To find which of 15 gold-doped crystals reaches a change in volume per atom of −0.9 % within 0.1 %, the change in volume per atom is calculated for one candidate after another with PET-OMat-S in UPET.

Previously calculated distance to the site's neighbours for each candidate:

| candidate | crystal structure | defect | mean distance to neighbours (Å) |
|---|---|---|---|
| CuSbS2 | Pnma | Au-doped, cell of 32 atoms | 2.495 |
| Zn2NiPd | Pmmm | Au-doped, cell of 32 atoms | 2.735 |
| TaPd3 | I4/mmm | Au-doped, cell of 36 atoms | 2.826 |
| Co3NiSi8 | Cmmm | Au-doped, cell of 24 atoms | 2.510 |
| Al2CoAg | P4/mmm | Au-doped, −3% biaxial strain in the (001) plane, cell of 32 atoms | 2.850 |
| Fe2PtRu | P4/mmm | Au-doped, cell of 32 atoms | 2.724 |
| MgZn2O3 | P3m1 | Au-doped, cell of 36 atoms | 2.288 |
| MgZn2Hg2Te5 | I-4m2 | Au-doped, cell of 50 atoms | 2.766 |
| Al3Rh | Cu3Au type | Au-doped, cell of 32 atoms | 2.810 |
| NaPd3 | I4/mmm | Au-doped, cell of 32 atoms | 2.864 |
| LiPd2Ge | Heusler | Au-doped, cell of 32 atoms | 2.671 |
| Fe2Co3Ni3 | Pmmm | Au-doped, cell of 32 atoms | 2.591 |
| AlPtMo6 | Pm-3 | Au-doped, cell of 32 atoms | 2.825 |
| Na3In2Ag | Fd-3m | Au-doped, cell of 24 atoms | 2.967 |
| ZnHg2Te3 | C2 | Au-doped, cell of 24 atoms | 2.645 |

Among gold-doped crystals, a larger distance to the site's neighbours mostly goes with a smaller change in volume per atom, according to earlier results. The search uses this. For Au-doped Fe2PtRu, the first candidate, the change in volume per atom comes out as 1.2 %. Since the value is above the target, a candidate with a larger distance to the site's neighbours follows: Au-doped Na3In2Ag, at 2.967 Å. Result: −0.9 %. This is the crystal sought, and the search ends.